## Finding the strain along [110] under uniaxial stress that gives Sn (I4_1/amd) the wanted mean nearest-neighbour distance

Goal: the strain along [110] under uniaxial stress that brings the mean nearest-neighbour distance of Sn (I4_1/amd) to 3.007 Å, within 0.001 Å. Each run is a calculation with PBE+D3(BJ) in GPAW. Runs are possible only at the following settings: -2.4, -1.6, -0.8 and 0 %.

The first run, at -1.6 %, gives 3.013 Å. So far the result is too high. It is known that stretching a crystal usually moves its atoms apart. That points to -2.4 % as the next setting, and it gives 3.007 Å. This lies within the tolerance of the target, so the search ends here.